The aim is to find which of 11 films with (11-20) faces has a surface energy of 1.9 J/m², within 0.1 J/m². The surface energy is calculated for one candidate at a time with PBEsol in Quantum ESPRESSO.

For each candidate, the mean nearest-neighbour distance has been determined in earlier calculations:

```
candidate         crystal structure    film  mean nearest-neighbour distance (Å)
SiC3(11-20)                     R3m   4.2 Å                                1.553
TiNbC(11-20)                   P3m1   7.6 Å                                2.064
TaAgO3(11-20)                  R-3c  10.9 Å                                1.988
In3NiPd(11-20)                 P3m1   6.7 Å                                2.646
Hg5Te3Se2(11-20)                R3m   4.5 Å                                2.655
Al4C3(11-20)                   R-3m   8.3 Å                                1.958
Zr2Ti2CN3(11-20)                R3m   4.7 Å                                2.100
CdHg2S3(11-20)                 P3m1   6.2 Å                                2.480
CoPd(11-20)                 WC type   5.3 Å                                2.397
ZnCoAsBr(11-20)                 R3m   7.0 Å                                2.341
KTlBr2(11-20)                 P-3m1   6.8 Å                                3.153
```

In selecting candidates, use was made of the observation that films with (11-20) faces with a larger mean nearest-neighbour distance mostly have a lower surface energy, according to earlier results.

The search begins with KTlBr2(11-20), which gives 0.2 J/m². The value falls short of the target. The next candidate therefore has a smaller mean nearest-neighbour distance: CdHg2S3(11-20), at 2.480 Å, which gives 0.3 J/m². Since the result is too low, Al4C3(11-20) is chosen next for its smaller mean nearest-neighbour distance of 1.958 Å. Its calculated value is 2.0 J/m². This crystal is therefore the one sought.